Using the pressure to reach a target lattice parameter a for MgSiAs2 (I-42d)

In this example, the question is at which pressure the lattice parameter a of MgSiAs2 (I-42d) reaches 5.895 Å, within 0.002 Å. To answer it, we run calculations with r2SCAN in the unnamed plane-wave code. For this question, the allowed settings are 0, 0.5, 1 and 2 GPa. A run at any other setting is not possible.

The first calculation, at 0 GPa, gives 5.916 Å. So far the value is too high. Since pressure usually shortens the lattice parameters, the next setting should lie on the side this points to, so we try 1 GPa. It gives 5.894 Å. That is within the tolerance of the target, so the search is finished. An interpolation between the runs suggests that exactly 5.895 Å lies at about 0.955 GPa.